## Setting the maximum zone-centre phonon frequency without LO shift of LaInCu2 (Heusler) through the strain along [111] under uniaxial stress

For LaInCu2 (Heusler), a maximum zone-centre phonon frequency without LO shift of 154.5 cm⁻¹ is wanted, within 0.5 cm⁻¹. The strain along [111] under uniaxial stress that gives it is found from PBEsol calculations in the unnamed code. Calculations can be carried out at -4.5, -3, -1.5 and 0 %, and at no other settings.

First, -3 % is tried. It gives 158.4 cm⁻¹. The value is too high. Which way to go cannot be told from one run. A second run at -1.5 % gives 155.5 cm⁻¹. The target is approached but not reached. A run further on, at 0 %, gives 154.2 cm⁻¹. This is within the tolerance, and the search ends. The exact target, 154.5 cm⁻¹, is expected at about -0.35 % by interpolation between the runs.